Which of 11 crystals that contain sodium has a density of 3.751 g/cm³, within 0.200 g/cm³? The density is calculated with r2SCAN in VASP for one candidate at a time.

Each candidate's mean atomic mass is known in advance and appears in the following table.

| candidate | mean atomic mass (u) |
|---|---|
| NaCu (CsCl type) | 43.27 |
| NaH (rock salt) | 12.00 |
| Na2WBiO6 (Fm-3m) | 53.48 |
| NaLi4Hg (F-43m) | 41.89 |
| NaHg2 (P6/mmm) | 141.39 |
| Na4MgSn (F-43m) | 39.16 |
| NaIn (Fd-3m) | 68.91 |
| NaSnBr3 (cubic perovskite) | 76.28 |
| NaI (CsCl type) | 74.95 |
| NaH (NiAs type) | 12.00 |
| NaScTe2 (P4/mmm) | 80.79 |

Within crystals that contain sodium, earlier results link a higher mean atomic mass to a higher density in most cases. The candidates are chosen accordingly.

Starting with NaH (NiAs type), the density is found to be 1.446 g/cm³. Because the result is too low, NaCu is calculated next. Its mean atomic mass of 43.27 u is higher, and it yields 3.742 g/cm³. This is the crystal that was looked for, and the search ends.